The aim is to locate the biaxial strain in the (11-20) plane for which the mean nearest-neighbour distance of Ti2AlMoC2 (P6_3mc) comes to 2.204 Å within 0.002 Å, using PET-OMat-S in UPET. Keep in mind that the available settings are limited to -3, -2, -1 and 0 %.

The first run, at -2 %, gives 2.190 Å. At this point the result is too low. We know that stretching a crystal usually moves its atoms apart, so the search moves to -1 %, and that run gives 2.205 Å. That meets the target within the tolerance, so we can stop here. Interpolated from the runs, exactly 2.204 Å corresponds to around -1.07 %.